Using SevenNet-0 in SevenNet, I searched for the biaxial strain in the (0001) plane at which MnFeCo9Pt (P3m1) has a strain normal to the plane of 0.791 %, to within 0.200 %. The available runs cover -2, -1, +1 and +2 % and nothing in between.

I start at +2 % and get −1.664 %.

At this point the value was too low, and it is known that a crystal that is stretched in a plane usually gets thinner across it. Following that, I tried −1 %, which gave 0.788 %. That is within the tolerance, so I ended the search here after two runs.